The problem is to find which of 12 crystals of space group I-4m2 has a minimum optical phonon frequency of 164 cm⁻¹, within 2 cm⁻¹. The minimum optical phonon frequency is calculated with r2SCAN in VASP, for one candidate at a time.

The table below gives the mean atomic mass of every candidate, which is known beforehand.

| candidate | mean atomic mass (u) |
|---|---|
| Ga3Sb2As | 88 |
| In3As2P | 88 |
| Al2GaAs2P | 51 |
| ZrGeO4 | 38 |
| In3Sb2As | 110 |
| Al2InP3 | 44 |
| Al2InSb3 | 89 |
| Si2Pb | 88 |
| Al2InAs3 | 66 |
| GaIn2Sb2P | 96 |
| Al3As2N | 41 |
| AlIn4As5 | 86 |

The choice is guided by a tendency seen in earlier results for crystals of space group I-4m2: a higher mean atomic mass mostly goes with a lower minimum optical phonon frequency.

The first calculation, for AlIn4As5, yields a minimum optical phonon frequency of 46 cm⁻¹. Too low a value calls for a lower mean atomic mass. The next candidate is ZrGeO4, at 38 u, and it yields 164 cm⁻¹. The value is within the tolerance of the target, and this crystal is the one sought.